Which of the crystals of space group R3 has the wanted band gap

Which of 10 crystals of space group R3 has a band gap of 3.74 eV, within 0.20 eV? The band gap is calculated for one candidate at a time with r2SCAN in GPAW. The crystal structures had been relaxed with PBE before these calculations.

The mean atomic mass of each candidate is already known and listed below.

```
candidate   mean atomic mass (u)
Zn4Ni3Pt                   79.08
NaLiMgC2O6                 15.84
LiTa2AgO6                  57.27
LiTaNbAgO6                 48.47
GaIn3Se6                   88.80
NaLiNb2O6                  31.17
Sc3AlO6                    25.78
NaH6SeO6F                  14.87
LuGa2InO6                  52.52
CrFe3O6                    31.55
```

The choice is guided by earlier results for crystals of space group R3. In these, a higher mean atomic mass mostly comes with a smaller band gap.

First candidate: LuGa2InO6, with a band gap of 2.68 eV. Below the target. The search turns to CrFe3O6, whose mean atomic mass is 31.55 u, a lower value. Its result is 0.98 eV. CrFe3O6 did not behave as the rule of thumb expects. Its result went further from the target. So the mean atomic mass alone does not decide. Since the result is below target, NaLiMgC2O6 is chosen for its lower mean atomic mass of 15.84 u. It gives 4.88 eV. A straight line through the last two results puts the target at a mean atomic mass of about 20.43 u. Of the candidates left, Sc3AlO6 comes nearest, with 25.78 u. It gives 4.87 eV. Too high. NaLiNb2O6 is chosen next for its higher mean atomic mass of 31.17 u. The result is 3.66 eV. That is close enough to 3.74 eV. This crystal is the one looked for.